This section asks one question. What biaxial strain in the (001) plane gives In4SeS3 (P1) an in-plane stress of 0.420 GPa, within 0.090 GPa? Runs with r2SCAN+D3(BJ) in VASP settle it. We can compute results at -1.5, -0.75, +0.75 and +1.5 %, and at no other setting.

First, a run at -0.75 %. It gives -0.466 GPa.

The current result is too low. Because more stretching needs more tensile stress, the search turned to +0.75 %, which gave 0.450 GPa. This matches the target within the tolerance, so the search ends after two runs.